This search addresses the biaxial strain in the (001) plane at which Cu8SeSO2 (F-43m) attains a minimum direct gap of 1.079 eV (tolerance 0.020 eV), using GPAW 26.7.0 at the PBEsol level. The accessible settings were limited to -3, -2, -1 and 0 %, and no intermediate values were considered.

An initial run at 0 % yields 1.187 eV. The value from the first run at an extreme setting was found to be too high, which left settings on one side only. -1 % was taken next and gave 1.093 eV. With this value, the target of 1.079 eV is reached within the tolerance after two runs, and the search was stopped.